Using UPET with PET-OMat-S, we search for the biaxial strain in the (001) plane at which the mean nearest-neighbour distance of Sc5AlN6 (C2/m) equals 2.172 Å within 0.001 Å. Calculations can only be run at the following settings: -1.5, -1, -0.5 and 0 %.

The first run, at 0 %, gives 2.202 Å. At this stage the value is too high. We know that stretching a crystal usually moves its atoms apart, so we move to −0.5 % and obtain 2.194 Å. A linear estimate from the last two runs puts the target at about −1.87 %. The nearest setting we can use is −1.5 %, giving 2.172 Å. This is within the tolerance, so the search stops here.